The volume per atom of AlNiRu2 (Heusler) should come to 12.87 Å³, within 0.02 Å³. I search over the pressure, with SevenNet-l3i5 in SevenNet. I can only run the calculation at 0, 2, 4, 6 and 8 GPa.

I begin with 0 GPa and get 12.98 Å³. I need to correct a value that is too high. Given that pressure lowers the volume per atom, the setting to try is 4 GPa. It yields 12.77 Å³. A straight line through the last two runs reaches the target at about 2.1 GPa. The nearest setting available is 2 GPa, which gives 12.87 Å³. This result is within the tolerance, so no further runs are needed.